Here we search for the biaxial strain in the (001) plane that gives Sr2ZnTeO6 (C2/m) a mean nearest-neighbour distance of 2.073 Å, within 0.001 Å. Each run is a calculation with PBEsol in VASP. Only the settings -0.75, 0, +0.75 and +1.5 % can be used for the runs, so we have to pick from this list.

For a start, we try 0 %, which gives 2.065 Å. The value so far is too low. Since stretching a crystal usually moves its atoms apart, the next run uses +0.75 %, and it gives 2.069 Å.

If we draw a straight line through the last two results, it hits the target at about +1.50 %. We run the nearest available setting, +1.5 %, and get 2.073 Å. That meets the target: at +1.5 %, the value is 2.073 Å. We needed three runs to get here.